The goal is to find, among 8 sheets that contain tellurium, a crystal with an interlayer binding energy of 0.254 J/m². A deviation of 0.006 J/m² is accepted. The interlayer binding energy of each candidate is computed separately with rVV10 in the unnamed code. The table below gives the layer spacing of each candidate, taken from earlier calculations.

| candidate | form | layer spacing (Å) |
|---|---|---|
| GaGeSbTe4 | parallel, Te over Te | 14.76 |
| As2Te2S | parallel, Te over Te | 10.41 |
| GeBi2Te3Se | parallel, Se over Te | 15.04 |
| SnBiSbTe4 | parallel, Te over Bi | 14.45 |
| GePbTeSe2 | parallel, Se over Te | 9.99 |
| WTeSe | turned 180°, Se over a hollow | 6.96 |
| BiSbTeSe2 | turned 180°, Se over Se | 10.89 |
| SnSb2Te4 | parallel, Te over Sb | 14.38 |

The choice of candidates follows a trend seen in earlier results for sheets that contain tellurium. In these, a larger layer spacing usually comes with a lower interlayer binding energy.

The calculation for SnSb2Te4 comes first. It yields 0.378 J/m².

This is too high. A crystal with a larger layer spacing is next: GeBi2Te3Se, with 15.04 Å. It gives 0.254 J/m².

This is the crystal that was looked for. No further candidates need to be checked.